The in-plane stress of VRuO4 (P2_1/c) is to be brought to 5.3 GPa, within 1.0 GPa, by a suitable choice of biaxial strain in the (001) plane. The calculations use PBEsol in SIESTA 5.4.2. Only the settings -2, -1, +1 and +2 % are available for runs.

Starting at −2 %, the calculation gives −10.0 GPa.

Here the value is too low, and more stretching needs more tensile stress. This points to +1 % as the next setting, which yields 4.8 GPa.

The target, 5.3 GPa, is reached within the tolerance, so the search ends.